At what biaxial strain in the (001) plane is the volume per atom of LiGa2Pd (Heusler) 14.271 Å³, to within 0.010 Å³? We find out with PBEsol calculations in GPAW. Runs are possible only at 0, +0.8, +1.6 and +2.4 %.

Starting at +2.4 %, the calculation returns 14.329 Å³.

The current result is too high. It is known that stretching a crystal usually gives it more volume. This points to +1.6 %, which gives 14.267 Å³. This lies within the tolerance, so the search ends after two runs.